### A target minimum direct gap and where to find it among crystals of space group Imm2 that contain sulfur

Here 11 crystals of space group Imm2 that contain sulfur are checked one at a time for a minimum direct gap of 1.949 eV, to within 0.070 eV, using PBEsol in the unnamed code.

We have the formation energy for all candidates from earlier calculations. They are listed here.

\begin{tabular}{lr}
\hline
candidate & formation energy (eV/atom) \\
\hline
Cd3SeS2 & -0.6160 \\
ZnCd2SeS2 & -0.6638 \\
Zn5TeSe2S2 & -0.6501 \\
Be4SnSe4S & -0.6266 \\
Zn4CdSe4S & -0.6636 \\
Be4CdSe4S & -0.7557 \\
ScGa2InS6 & -0.8637 \\
Zn3SeS2 & -0.7711 \\
MgBe4Se4S & -0.8996 \\
Mg2ZnCd2S5 & -0.9824 \\
BeHg2S3 & -0.4555 \\
\hline
\end{tabular}

For crystals of space group Imm2 that contain sulfur, the formation energy and the minimum direct gap have mostly moved in opposite directions in earlier results. So we pick candidates with that in mind.

We start with Cd3SeS2 and get 0.768 eV.

That is too low, so next is a crystal with a lower formation energy. This is ScGa2InS6, at -0.8637 eV/atom, and it gives 0.212 eV.

The result for ScGa2InS6 moved away from the target, against the rule of thumb. So the formation energy is not all that counts. Since the result is too low, we turn to Mg2ZnCd2S5, which has a lower formation energy (-0.9824 eV/atom). It gives 1.922 eV.

That matches 1.949 eV within the tolerance, so this is our crystal.